Using VASP with PBE+D3(BJ)+SOC, we search for the biaxial strain in its plane at which the minimum direct gap of InSe (single layer) equals 1.50 eV, allowing 0.02 eV. All structures had been relaxed with PBE before these calculations. Runs can be performed at -1.5, -0.75, 0, +0.75 and +1.5 %, but not at any intermediate setting.

Starting at +1.5 %, we obtain 1.17 eV. Our first choice was an extreme setting, and its result was too low. All remaining candidates therefore lie on one side, and +0.75 % comes next, with a result of 1.28 eV. A straight line through the last two runs reaches the target at about −0.75 %. The nearest available setting, −0.75 %, gives 1.51 eV. This matches the target of 1.50 eV within the tolerance, so the search ends.